This record addresses the following question: at which biaxial strain in the (001) plane does the band gap of MnS (I-4m2) reach 1.04 eV, within 0.01 eV? The answer is determined by calculations with PBE in GPAW. Results exist for the settings -2.25, -1.5, -0.75 and 0 % only. Intermediate settings were not computed.

A first calculation at 0 % gives 1.10 eV.

A value that is too high at the outermost setting leaves only one direction open. This was the outcome of the first run, and the search continued with -1.5 %, which gave 1.04 eV.

This value lies within the tolerance of the target, and the search stops after two runs.